Among 14 crystals of three elements, we search for one with a density of 5.565 g/cm³ within 0.200 g/cm³. Candidates are computed one by one using PBEsol+D3(BJ) in SIESTA 5.4.2.

Each candidate's mean atomic mass, available beforehand, is tabulated below.

```
candidate  structure  mean atomic mass (u)
Al5As2P3         R3m                  37.8
Cd3Cl4F2      I4/mmm                  57.4
Ga2AsP           R3m                  61.3
AgAuF4        I4/mcm                  63.5
Cd2TeSe        P-4m2                 107.8
Zn2TeS        P6_3mc                  72.6
In5As2P3         R3m                  81.7
SnSiO4        Pmn2_1                  35.1
GaIn4As5        Imm2                  90.4
GaBP2          P-4m2                  35.6
Al2HgS4          I-4                  54.7
BiSbSe2         P3m1                 122.2
Zn4SeS3        P-43m                  54.6
GaInS2           R3m                  62.2
```

Earlier results for crystals of three elements indicate that those with a higher mean atomic mass mostly have a higher density, which is used to guide the search. Starting with GaInS2 yields 4.588 g/cm³. Next is In5As2P3, whose mean atomic mass of 81.7 u is higher. Its result is 5.174 g/cm³. A straight line through the last two results puts the target at a mean atomic mass of about 94.7 u. Closest among those left is GaIn4As5 (90.4 u), which gives 5.605 g/cm³. With this, the crystal sought is found after three runs.